Determining the biaxial strain in its plane that yields a target mean nearest-neighbour distance in TaWS4 (single layer)

At which biaxial strain in its plane does the mean nearest-neighbour distance of TaWS4 (single layer) come to 2.45 Å, within a tolerance of 0.01 Å? Calculations with PBEsol, carried out in the unnamed plane-wave code, are used to answer this. Runs were possible at 0, +1.5, +3 and +4.5 % only, and the discussion below is confined to these settings.

As a starting point, the calculation at +1.5 % gives 2.42 Å. At +4.5 %, the calculation gives 2.45 Å. This setting was selected because the preceding value was too low and because stretching a crystal usually moves its atoms apart. This is sufficiently close to the target value of 2.45 Å, and the search ends here.